## Finding a crystal with a chosen density among crystals of space group R3m

We have 12 crystals of space group R3m and want the one whose density is 2.0 g/cm³, give or take 0.1 g/cm³. Each candidate is calculated separately with PBEsol in Quantum ESPRESSO.

The mean atomic mass is already known for every candidate, as listed below.

| candidate | mean atomic mass (u) |
|---|---|
| Si2Ge2C | 43 |
| Al2Ni2Cu3 | 52 |
| Mg2Zn5Te6S | 84 |
| KS3Cl | 34 |
| Al2TeC | 48 |
| MgCd4Te3Se2 | 101 |
| AgCNO | 37 |
| B2SbN | 39 |
| Al2CoCu | 44 |
| B7Sb2As2P3 | 40 |
| SnPbPCl | 98 |
| TiAl2Co | 40 |

Earlier results for crystals of space group R3m show that those with a higher mean atomic mass mostly have a higher density. That is a useful guide when choosing the next candidate.

1. The calculation for Al2Ni2Cu3, the first candidate, gives 7.2 g/cm³.
2. We are above the target, so I chose KS3Cl, which has a lower mean atomic mass (34 u). The calculation gives 2.0 g/cm³.

So this crystal is the one, found after two runs.